The question here is at which thickness of a film with (001) faces the density of states near the Fermi level of HfSi (Pnma) reaches 0.94 states/eV per atom, within 0.02 states/eV per atom, and we answer it with PBE calculations in GPAW. We're limited here, because the only settings available for a run are 5.2, 7.9, 10.5 and 13.1 Å.

The first run is at 10.5 Å, and it comes out at 0.62 states/eV per atom.

We're too low, and we need a second point to see the trend, so we run at 7.9 Å. The result is 0.77 states/eV per atom.

Since the last step went the right way without reaching the target, 5.2 Å is next, and it gives 0.93 states/eV per atom.

This lands close enough to 0.94 states/eV per atom, so we are done after three runs.